Here the biaxial strain in the (001) plane is varied until the calculated density of MgSiO3 (C2/c) lies within 0.01 g/cm³ of 3.23 g/cm³. All runs use r2SCAN in VASP. Calculations are limited to a fixed set of settings, namely -3, -1.5, 0, +1.5 and +3 %.

The initial run is made at 0 % and returns 3.11 g/cm³. It is known that stretching a crystal usually lowers its density. With the value so far too low, the workflow continues on the side this indicates and calculates -1.5 %, which yields 3.17 g/cm³.

A straight line through the last two runs reaches the target at about -3.0 %. The nearest available setting is -3 %, which gives 3.23 g/cm³. Since the result falls inside the tolerance, the search is complete after three runs.